Calculations with WC (GPAW) were run on one candidate after the other to find which of 10 crystals that contain zinc has a band gap of 0.91 eV, with a tolerance of 0.10 eV. All crystal structures were relaxed beforehand with PBE. For each candidate, the known mean atomic mass is given in the following table.

| candidate | mean atomic mass (u) |
|---|---|
| V2Zn2O7 (C2/m) | 31.33 |
| Zr2ZnInNi (Cmmm) | 84.27 |
| Na2ZnGe (Cmcm) | 46.00 |
| ZnCo3F8 (P2/m) | 32.85 |
| Mg3Zn2Be3S8 (C2/m) | 30.45 |
| TiZnBi2O6 (P4mm) | 62.72 |
| ZnSiO3 (R-3) | 28.29 |
| ZnTe (P6_3mc) | 96.49 |
| ZnPb3Te2S2 (P4/mmm) | 125.79 |
| Zn2P2O7 (C2/m) | 27.70 |

In earlier results for crystals that contain zinc, a higher mean atomic mass usually came with a smaller band gap. Candidates were selected with this in mind.

1. Calculation starts with V2Zn2O7, which gives 2.19 eV.
2. Too high. A crystal with a higher mean atomic mass is chosen, TiZnBi2O6 (62.72 u), and gives 1.53 eV.
3. Next, ZnTe is chosen, since its mean atomic mass of 96.49 u lies nearest to 92.21 u, where a straight line through the last two results meets the target. It gives 0.97 eV.

The search thus ends with this crystal, which meets the target within the tolerance.